This search covers 11 crystals of space group I-4m2 that contain phosphorus. The target is a density of 4.435 g/cm³, within 0.050 g/cm³. PET-OMat-S calculations in UPET 0.3.1 are run for one candidate at a time.

For every candidate, the mean atomic mass is known in advance. It is listed below.

| candidate | mean atomic mass (u) |
|---|---|
| GaIn2AsP2 | 72.71 |
| Ga3In2As4P | 76.95 |
| Ga2BAsP2 | 47.85 |
| Al2CuPSe2 | 51.07 |
| Ga2TlP3 | 72.79 |
| CeFeIrP2 | 90.03 |
| AlGa2PN2 | 37.57 |
| GaIn2P3 | 65.38 |
| CaFeCoP2 | 43.36 |
| Al2BAsP2 | 33.61 |
| B3SbP2 | 36.02 |

Earlier results indicate a rule for crystals of space group I-4m2 that contain phosphorus. Those with a higher mean atomic mass mostly show a higher density. The search relies on this rule. The calculation for CeFeIrP2 comes first. It yields 9.632 g/cm³. Too high, so we move to a lower mean atomic mass. The candidate is B3SbP2, at 36.02 u. The calculation yields 4.349 g/cm³. The target is estimated at a mean atomic mass of about 36.90 u by a straight line through the last two points, and AlGa2PN2, with 37.57 u, is the closest remaining choice. It gives 4.477 g/cm³. This crystal meets the requirement. The search ends after three runs.